**What pressure gives Mg2SiO4 (Pnma) the density we are after**

We set out to find which pressure gives Mg2SiO4 (Pnma) a density of 3.330 g/cm³, within 0.009 g/cm³, by calculating with PET-OMat-S+D3(BJ) in UPET. The calculations can only be run at a fixed set of settings, however: 0, 2.5, 5 and 7.5 GPa.

We begin at 0 GPa, which yields 3.211 g/cm³. Because pressure raises the density, a value that is too low points towards 2.5 GPa. Running that setting yields 3.273 g/cm³. The linear estimate from the two latest runs is about 4.8 GPa. Running at 5 GPa, the nearest possible setting, gives 3.331 g/cm³. That lies within the tolerance, and no further runs are needed.